Finding the pressure at which Sb (bcc) reaches a given mean nearest-neighbour distance

At what pressure does the mean nearest-neighbour distance of Sb (bcc) reach 3.2101 Å, to within 0.0030 Å? We answer this with calculations using r2SCAN+SOC in VASP. Only the settings 0, 1, 2 and 4 GPa are open to calculation, so the search proceeds over this list alone.

A first calculation at 1 GPa yields 3.2530 Å. So far the value is too high. Since pressure usually brings the atoms closer together, the next setting should lie on the side that corrects this, and we therefore try 2 GPa, which gives 3.2381 Å. If the last two results are joined by a straight line, the target falls at about 3.9 GPa. We calculate at 4 GPa, the available setting nearest to it, and get 3.2112 Å. This is within the tolerance of the target, so the search ends here.